The target is a volume per atom of 23.73 Å³ for Sb2S3 (C2/m), within 0.06 Å³, and the setting to be found is the biaxial strain in the (001) plane. All runs use vdW-DF-C09 in SIESTA. Runs are possible at -3, -1.5, 0, +1.5 and +3 % and at no other setting.

We start at 0 %, which gives 23.10 Å³. So far the result is too low. It is known that stretching a crystal usually gives it more volume, and this points to +3 % as the next setting. That run gives 23.71 Å³. This meets the tolerance, and no further runs are needed.